The target was a lattice parameter a of 6.7844 Å, within 0.0030 Å, for Sr3Nb2S7 (C2/m), to be reached by choosing the pressure. The calculations were done with PET-MAD-S 1.6 in UPET 0.3.1. Only 0, 0.5, 1, 1.5 and 2 GPa were available as settings for the runs.

The first run, at 0 GPa, gave 6.8005 Å. The value so far was too high. Since pressure usually shortens the lattice parameters, the next run used 0.5 GPa, which gave 6.7850 Å. The result matched the target of 6.7844 Å within the tolerance, and no further runs were made.